For Mg2SiGeO6 (Cc), the strain along [001] under uniaxial stress is sought at which a minimum direct gap of 4.33 eV is obtained, with a tolerance of 0.01 eV. All runs were carried out with r2SCAN in GPAW. Runs are possible at -2.4, -1.2, 0, +1.2 and +2.4 % only, and no other settings were considered.

The first calculation, at +1.2 %, gives 4.30 eV. This value is too low. Since a single run does not show in which direction the setting must be changed, a second calculation is performed at -1.2 %, which gives 4.36 eV. Assuming a linear dependence between the last two points, the target would be reached at about 0.0 %. At 0 %, the nearest setting available, 4.33 eV is obtained. The target value, 4.33 eV, is thus reached within the tolerance, and the search was stopped.